### TaW3Si8 (Pmmm) and the biaxial strain in the (001) plane needed for a target volume per atom

At which biaxial strain in the (001) plane does the volume per atom of TaW3Si8 (Pmmm) reach 14.63 Å³, within 0.04 Å³? Calculations with PBE in VASP 6.6.1 answer this. Each candidate setting must come from this list: 0, +1, +2 and +3 %.

The search opens at 0 % with a result of 13.93 Å³. So far the result is too low, and physics points the way: stretching a crystal usually gives it more volume. The search therefore tries +2 % and obtains 14.39 Å³.

A linear estimate places the target around +3.0 %. We take the nearest setting, +3 %, and obtain 14.63 Å³. The value of 14.63 Å³ at +3 % meets the target, so we stop here, after three runs.